Task: find the strain along the line at right angles to a shortest lattice vector under uniaxial stress at which the minimum direct gap of GaTe (single layer) reaches 1.87 eV, within 0.02 eV. Calculations with PBEsol in GPAW 26.7.0 answer this. The available settings are 0, +1, +2 and +3 %, and nothing in between can be run.

At +3 %, the first result is 1.71 eV. Run one took an extreme setting and fell short. Settings on one side are all that is left. Trying +2 % gives 1.81 eV.

By a linear estimate, the target lies near +1.4 %. The next run uses the nearest setting, +1 %, and returns 1.90 eV. No setting hits the target. +1 % and +2 % are neighbours, and 1.87 eV lies between their results, but neither result is within the tolerance. Closest is +1 %, with 1.90 eV. A straight line between the two reaches 1.87 eV at about +1.3 %.